## A worked example: setting the Fermi velocity of FeNiPt2 (P4/mmm) through the biaxial strain in the (001) plane

Our question concerns FeNiPt2 (P4/mmm): for which biaxial strain in the (001) plane is its Fermi velocity equal to 2.91 ×10⁵ m/s, within a tolerance of 0.01 ×10⁵ m/s? We answer it by calculation, using FLEUR MaX-R8.1 with LDA (VWN). It should be mentioned that the crystal structures were taken from an earlier relaxation with r2SCAN. In the present case, a calculation can be run at -1.5, -0.75, 0, +0.75 and +1.5 % only.

At 0 %, the calculated value is 2.93 ×10⁵ m/s. The value is above the target, but one run alone does not show which way to move. A second run at +1.5 % yields 2.96 ×10⁵ m/s. If we draw a straight line through the last two runs, it meets the target at roughly -1.00 %. We therefore take the nearest available setting, -0.75 %, and obtain 2.90 ×10⁵ m/s. The result meets the target of 2.91 ×10⁵ m/s within the tolerance, and no further runs are needed.